**Finding the pressure that sets the lattice parameter c of Si5Ge3 (Cmm2)**

For Si5Ge3 (Cmm2) we seek the pressure that brings its lattice parameter c to 5.488 Å, allowing a tolerance of 0.008 Å. The calculations are run with Tersoff in LAMMPS. Runs are available at 0, 2, 4 and 6 GPa only, so the answer must be sought among these settings.

We begin at 0 GPa and obtain 5.504 Å. As the current value is too high and pressure usually shortens the lattice parameters, the search moves to 4 GPa. This gives 5.428 Å. Since the target falls between the values found at 0 GPa and 4 GPa, we try 2 GPa, which sits between them, and obtain 5.465 Å. No available setting meets the tolerance. The target, 5.488 Å, falls between the results at the neighbouring settings 0 GPa and 2 GPa, and the nearer of them is 0 GPa, giving 5.504 Å. Interpolating linearly between the two, we would reach the target at roughly 0.8 GPa.

The runs described above are listed in the table below, in the order in which they were carried out.

```
pressure (GPa)	c (Å)
0	5.504
4	5.428
2	5.465
```